Among 10 crystals of space group R32, we seek one whose minimum direct gap equals 4.482 eV within 0.100 eV, evaluating the candidates one after another with LDA in CP2K. The candidates and their known mean atomic mass are listed below.

```
candidate  mean atomic mass (u)
GaInO3                    46.51
AlInS3                    47.60
LaAl2BiO6                 49.78
AlGaS3                    38.58
AlInO3                    37.96
ScAlO3                    23.99
SiO2                      20.03
YAl2BiO6                  44.78
ZnSiO3                    28.29
GaInS3                    56.14
```

The choice of candidates was guided by earlier results for crystals of space group R32, in which a higher mean atomic mass mostly came with a smaller minimum direct gap.

The search starts with ZnSiO3, for which the minimum direct gap is 3.877 eV.

With the result too low, the search moves to ScAlO3, whose mean atomic mass of 23.99 u is lower, and obtains 4.485 eV.

Its value matches the target of 4.482 eV within the tolerance, so this crystal is the one the search was looking for.